Picking a crystal from crystals that contain carbon by its Young's modulus

The question is which of 12 crystals that contain carbon has a Young's modulus of 56.8 GPa, within 10.0 GPa. I calculated candidates one at a time using PET-MAD-S 1.6 in UPET 0.3.1.

Earlier calculations already give the volume per atom for all candidates. Here they are:

```json
[
  {"candidate": "Si5Ge5Sn2C2", "structure": "R3m", "volume per atom (Å³)": 19.817},
  {"candidate": "TaNbC2", "structure": "P3m1", "volume per atom (Å³)": 11.225},
  {"candidate": "SrHfB2C2", "structure": "P-3m1", "volume per atom (Å³)": 10.403},
  {"candidate": "TiNbCN", "structure": "P-6m2", "volume per atom (Å³)": 12.287},
  {"candidate": "Ta3WC4", "structure": "R-3m", "volume per atom (Å³)": 10.897},
  {"candidate": "Si2Ge3Sn2C", "structure": "Cm", "volume per atom (Å³)": 21.482},
  {"candidate": "Ga2CS", "structure": "R-3m", "volume per atom (Å³)": 13.063},
  {"candidate": "Ba2Li2CS", "structure": "P-6m2", "volume per atom (Å³)": 21.834},
  {"candidate": "GeSnPb2C2", "structure": "Imm2", "volume per atom (Å³)": 21.683},
  {"candidate": "Si12GeC3", "structure": "R3", "volume per atom (Å³)": 14.683},
  {"candidate": "Hf4Ta3C7", "structure": "C2/m", "volume per atom (Å³)": 11.811},
  {"candidate": "TaMoSiC", "structure": "R3m", "volume per atom (Å³)": 13.340}
]
```

Earlier results for crystals that contain carbon show that those with a larger volume per atom mostly have a lower Young's modulus. I used this to guide the choice. For Ta3WC4, the first one I calculated, the Young's modulus is 374.8 GPa. Above the target, so I went to a larger volume per atom. Ba2Li2CS (21.834 Å³) gives 56.1 GPa. That matches the target of 56.8 GPa within the tolerance, so this crystal is the one, found after two runs.